### Finding the pressure at which CaSe (rock salt) reaches the wanted transverse speed of sound

Goal: the pressure at which the transverse speed of sound of CaSe (rock salt) reaches 3.083 km/s, within 0.008 km/s. Calculations with PBEsol in Quantum ESPRESSO answer this. Only the settings 0, 1.5, 3 and 6 GPa are available for runs.

Starting at 0 GPa gives 2.989 km/s.

Result of the first run: too low, at the end of the range of settings. The search therefore continues on the one remaining side, with 1.5 GPa, which gives 3.036 km/s.

A straight line through the last two results meets the target at about 3.0 GPa, so we run at the nearest available setting, 3 GPa, and get 3.077 km/s.

This is within tolerance of the target, so the search ends.